At which strain along [0001] under uniaxial stress does the volume per atom of Ta2N (P-31m) come to 13.54 Å³, within 0.01 Å³? I tried to answer this with PET-OMat-S calculations in UPET 0.3.1. Only the following settings could be computed: -1.2, 0, +1.2 and +2.4 %.

The first calculation, at 0 %, comes out at 13.48 Å³.

So far the value was too low. It is well established that stretching a crystal usually gives it more volume, so the next setting to try was +1.2 %, and it gave 13.54 Å³.

That meets the target: at +1.2 %, the value is 13.54 Å³, after two runs in total.